Which of these 10 crystals of space group Cm that contain arsenic has a shear modulus of 38.7 GPa? We accept anything within 2.0 GPa and check candidates one by one with PET-OMat-S calculations in UPET 0.3.1.

The table below lists the formation energy for each candidate, taken from earlier calculations.

```
candidate      formation energy (eV/atom)
Al3Ga3AsN5                        -0.6756
AlIn2BiAs2                        -0.1620
Ga5SbAs4                          -0.2802
Al3GaIn2SbAs5                     -0.3053
AlGaIn4As3P3                      -0.2790
AlIn4As5                          -0.2758
Ta2Nb2SbAs4P3                     -0.4556
Ta3Nb3AsP5                        -0.8877
AlGa4As5                          -0.3615
In2CdSnAsP3                       -0.1700
```

Among crystals of space group Cm that contain arsenic, earlier results show that a higher formation energy mostly comes with a lower shear modulus. This guides which candidate we try next.

Starting with AlGaIn4As3P3, the shear modulus is 30.9 GPa.

As the result falls short of the target, AlGa4As5, with a lower formation energy of -0.3615 eV/atom, is calculated next and gives 38.8 GPa.

This is the crystal we were looking for, so the search ends here.